### Finding the biaxial strain in the (0001) plane at which TaWSiC (R3m) reaches a set volume per atom

For TaWSiC (R3m), the biaxial strain in the (0001) plane is sought that brings the volume per atom to 13.72 Å³, within 0.02 Å³, using PBE calculations in GPAW. Only the settings -2, -1, 0, +1 and +2 % can be computed.

Run one, at 0 %: 13.67 Å³. So far the result is too low. Because stretching a crystal usually gives it more volume, the search moves to +2 %. The result there is 13.89 Å³. The target lies between the results at 0 % and +2 %, so the next run is at +1 %. It gives 13.79 Å³. Between 0 % and +1 % the result crosses 13.72 Å³, yet neither setting falls within tolerance. The nearer of the two is 0 %, giving 13.67 Å³. Interpolating linearly between them gives about +0.4 % for the target.

All runs described above are listed below in the order they were made.

| strain (%) | volume per atom (Å³) |
|---|---|
| 0 | 13.67 |
| 2 | 13.89 |
| 1 | 13.79 |